# Determination of the biaxial strain in the (001) plane at which HfH2 (I4/mmm) attains a specified mean nearest-neighbour distance

This record addresses the following question: at which biaxial strain in the (001) plane does the mean nearest-neighbour distance of HfH2 (I4/mmm) reach 2.0607 Å, within 0.0010 Å? The answer is determined by calculations with RPBE in SIESTA. Calculations are available only at the following settings: -1.6, -0.8, 0, +0.8 and +1.6 %.

The first run, at -1.6 %, gives 2.0564 Å. As stretching a crystal usually moves its atoms apart, and the value obtained so far was too low, the search continued with 0 %. The result was 2.0658 Å. A straight line through the last two runs reaches the target at about -0.87 %. The nearest available setting is -0.8 %, which gives 2.0604 Å. With this result the target of 2.0607 Å is met within the tolerance, and the search ends.

A complete list of the runs described above follows, arranged in the order of execution.

| strain (%) | mean nearest-neighbour distance (Å) |
|---|---|
| -1.6 | 2.0564 |
| 0 | 2.0658 |
| -0.8 | 2.0604 |